### Worked example: choosing from crystals of space group I-42m that contain oxygen by minimum direct gap

Which of 14 crystals of space group I-42m that contain oxygen has a minimum direct gap of 1.72 eV, to within 0.10 eV? The minimum direct gap is calculated with PBEsol in Quantum ESPRESSO 7.5, one candidate at a time. The following table lists the formation energy of the candidates, as found in earlier calculations.

```
candidate  formation energy (eV/atom)
SrTi2PbO6                     -2.8346
LaYGa2O6                      -2.7383
SrCaSn2O6                     -2.3056
KLaSn2O6                      -2.1869
CaLi2SiO4                     -2.7730
KLaHf2O6                      -3.3602
KLaZr2O6                      -3.2732
Li3BiO4                       -1.5148
Hf2TiSnO8                     -2.9607
KScTi2O6                      -2.9791
NaScZr2O6                     -3.1096
ScTi2AgO6                     -2.6551
Cs3TaO8                       -1.5129
RbLaSn2O6                     -2.1487
```

Previous results for crystals of space group I-42m that contain oxygen suggest that a higher formation energy generally accompanies a smaller minimum direct gap. The choice of candidate is guided by this.

We begin with RbLaSn2O6, and its minimum direct gap is found to be 1.51 eV. The target has not been reached, and so the next choice is SrCaSn2O6, with a lower formation energy (-2.3056 eV/atom). This gives 2.05 eV. The straight line through the last pair of results reaches the target at a formation energy of about -2.2097 eV/atom. We therefore take KLaSn2O6, whose formation energy is -2.1869 eV/atom, and find 1.70 eV. So this is the crystal we were seeking, and no further candidates need be examined.